Adjusting the biaxial strain in the (110) plane to set the mean nearest-neighbour distance of Cd2TeS (P-4m2)

Calculations at the PBE level in Quantum ESPRESSO were used to locate the biaxial strain in the (110) plane at which Cd2TeS (P-4m2) attains a mean nearest-neighbour distance of 2.6719 Å, to within 0.0004 Å. Runs can be carried out only at 0, +0.5, +1 and +1.5 %, with no intermediate settings.

At +0.5 %, the initial run returns 2.6749 Å. With the current value too high, the choice of the next setting follows from the fact that stretching a crystal usually moves its atoms apart. Accordingly, 0 % is calculated next and yields 2.6719 Å. Since this is within the tolerance, the search is complete after two runs.